We look for the pressure that gives ZrTiN2O (Cm) a density of 6.03 g/cm³, within 0.02 g/cm³. Each run is a PBEsol calculation in VASP 6.6.1. Runs were possible at a fixed set of settings only. These were 0, 5, 10 and 20 GPa.

The search begins at 0 GPa, with a result of 5.61 g/cm³. The search tries 5 GPa next and gets 5.73 g/cm³. The reason for this choice is simple. The value was too low, and pressure raises the density.

A straight line through the last two runs hits the target at about 17.5 GPa. The nearest available setting is 20 GPa. It gives 6.04 g/cm³. This is close enough to the target of 6.03 g/cm³. The search stops after three runs.

Here are all the runs from this search, in the order they were carried out.

| pressure (GPa) | density (g/cm³) |
|---|---|
| 0 | 5.61 |
| 5 | 5.73 |
| 20 | 6.04 |